### Selecting from films that contain tin a crystal with a chosen surface energy

Which of 14 films that contain tin reaches a surface energy of 0.174 J/m², within 0.040 J/m², is settled by calculation. With SevenNet-l3i5 in SevenNet 0.13.0, the candidates are treated one at a time. Earlier calculations give the mean nearest-neighbour distance of every candidate. These values are collected in the following table.

| candidate | crystal structure | film | mean nearest-neighbour distance (Å) |
|---|---|---|---|
| Cu2AuSn(100) | Ama2 | 4.4 Å | 2.608 |
| Ge2SnN4(010) | P2_1/m | 4.8 Å | 1.860 |
| Ge2SnPb(100) | Pmn2_1 | 8.8 Å | 2.708 |
| Mg2Sn(111) | antifluorite | 3.9 Å | 2.876 |
| Sn7Se5S2(110) | C2/m | 8.1 Å | 2.720 |
| MgSnN2(11-20) | R3m | 6.8 Å | 2.031 |
| Ti3Sn2Sb2(001) | C2/m | 16.1 Å | 2.803 |
| AuPdSn2(10-10) | P-3m1 | 14.7 Å | 2.755 |
| Sn4PbSe5(110) | I4/mmm | 9.0 Å | 2.961 |
| HfSnO4(010) | P2_1/c | 9.6 Å | 2.033 |
| Mg2SnS3(010) | Immm | 11.0 Å | 2.587 |
| Mn2FeSn(100) | Ama2 | 4.2 Å | 2.502 |
| Cu3Sn(0001) | P6_3/mmc | 8.5 Å | 2.623 |
| AuSn4(001) | Ccce | 6.7 Å | 2.785 |

For films that contain tin, previous results indicate that the mean nearest-neighbour distance and the surface energy tend to move in opposite directions, those with a larger mean nearest-neighbour distance mostly having a lower surface energy. We use this to pick candidates.

The search starts with Mg2Sn(111). Its surface energy is 0.426 J/m².

To bring the value down, we move to a larger mean nearest-neighbour distance and take Sn4PbSe5(110), at 2.961 Å. The calculation gives 0.205 J/m².

Its result lies within the tolerance of the target, so this is the crystal sought, found after two runs.